**The band gap of Ga2SeS (P-6m2) as a function of biaxial strain in the (0001) plane**

For Ga2SeS (P-6m2) I wanted the biaxial strain in the (0001) plane at which the band gap reaches 1.23 eV, within 0.03 eV. I searched for it with rev-vdW-DF2 calculations in VASP. The available settings are -3.6, -2.4, -1.2 and 0 %. No runs are possible between or beyond these values.

The first run, at −2.4 %, gave 1.51 eV.

The result lies above the target, but one run says nothing about the direction, so I added a run at −3.6 %. That gave 1.62 eV.

The last two runs put the target at about +0.7 % on a straight line. At 0 %, the nearest available setting, I got 0.96 eV.

Drawing a straight line through the last two results, I expected the target near −1.5 %. The closest setting I could use was −1.2 %, which gave 1.24 eV.

Since this lies within the tolerance, no further runs were needed. The search took four runs in total.